### Finding the pressure that gives Be2PtRu (P4/mmm) a chosen density

The target is a density of 12.175 g/cm³ for Be2PtRu (P4/mmm), within 0.020 g/cm³, and the variable to adjust is the pressure. Each run was a calculation with PBEsol in the unnamed code. In practice, runs were possible at the following settings and no others: 0, 2, 4, 6 and 8 GPa.

The search began with a run at 0 GPa, giving 12.080 g/cm³.

It is known that pressure raises the density. As the result up to this point was too low, this pointed towards 2 GPa, which gave 12.180 g/cm³.

This lies close enough to the target of 12.175 g/cm³, and the search was therefore stopped after two runs.